Which of 9 crystals of space group Cm has an effective hole mass of 0.388 mₑ, within 0.010 mₑ? The effective hole mass is calculated with PBE+D3 in SIESTA, one candidate at a time. Structural relaxation had been done earlier, with PBEsol. Earlier calculations provide the band gap for every candidate, as listed in the table.

| candidate | band gap (eV) |
|---|---|
| In8AsP7 | 0.61 |
| Ga6SbAs2P3 | 0.34 |
| Al2GaInSb4 | 0.54 |
| Ga8AsP7 | 0.76 |
| In2SiGeO7 | 2.41 |
| Al3In2As2P3 | 1.10 |
| Al8AsP7 | 0.60 |
| Ga3SbAsP | 0.34 |
| Al7Ga2As6P3 | 1.44 |

In earlier results for crystals of space group Cm, a larger effective hole mass is mostly found together with a larger band gap. This helps in picking the next candidate. The first candidate is In2SiGeO7, and its effective hole mass comes out as 2.101 mₑ. This is above the target, and In8AsP7 is chosen next for its smaller band gap of 0.61 eV. It yields 0.139 mₑ. The last two results, joined by a straight line, point to a band gap of about 0.84 eV. Running Ga8AsP7 (0.76 eV), the nearest remaining, gives 0.212 mₑ. A straight line through the last two results puts the target at a band gap of about 1.12 eV. Of the candidates left, Al3In2As2P3 comes nearest (1.10 eV), and it gives 0.383 mₑ. This matches the target of 0.388 mₑ, so the search stops with this crystal.